**Finding the thickness of a film with (311) faces that gives Li2O (antifluorite) the wanted minimum direct gap**

The aim is to locate the thickness of a film with (311) faces for which Li2O (antifluorite) has a minimum direct gap of 4.079 eV, accurate to 0.030 eV, and unnamed-code calculations at the HSE06 level serve this purpose. It should be kept in mind that the available settings are limited to 5.5, 9.7, 13.8 and 18 Å.

The opening run is made at 5.5 Å and returns 3.541 eV. A value that is too low at the very end of the range leaves only the settings on one side to be tried, and the search accordingly moved to 13.8 Å, where the result was 4.203 eV.

With the target enclosed by the values at 5.5 Å and 13.8 Å, a run at the intermediate setting 9.7 Å follows, giving 4.098 eV. The result is therefore close enough to the target, and the search concluded after three runs.